### Identifying a crystal with a given minimum direct gap among crystals that contain silicon

Which of the 10 crystals that contain silicon has a minimum direct gap of 5.104 eV, within 0.100 eV? To answer this, candidates were calculated one after another with HSE06@PBE in GPAW. The structures were not relaxed in this step but had already been optimised with PBE. The mean atomic mass of every candidate is known in advance and is given in the following table.

| candidate | mean atomic mass (u) |
|---|---|
| Mg2SiSnO6 (R3) | 29 |
| ZrHf2Si4SnO16 (Immm) | 39 |
| Si5PbC6 (P3m1) | 35 |
| SiC3O8 (P3m1) | 16 |
| In2Si2O7 (C2/m) | 36 |
| SiPSe3 (P2_1/c) | 59 |
| Al2SiO5 (Cmcm) | 20 |
| ZnSiO3 (Ibam) | 28 |
| SiTeO4 (Cmmm) | 37 |
| Mg2SiSnN4 (Pc) | 31 |

The selection relied on a trend seen in earlier results for crystals that contain silicon, in which a higher mean atomic mass usually accompanies a smaller minimum direct gap.

1. ZnSiO3 was calculated first, with a minimum direct gap of 5.462 eV.
2. To lower the value, a candidate with a higher mean atomic mass was selected. Mg2SiSnN4, with 31 u, gave 3.375 eV.
3. Linear estimation from the two most recent results points to a mean atomic mass of about 29 u. Among the remaining crystals, Mg2SiSnO6, with 29 u, is closest and gave 5.136 eV.

As the value lies within the tolerance, this is the crystal sought, found after three runs.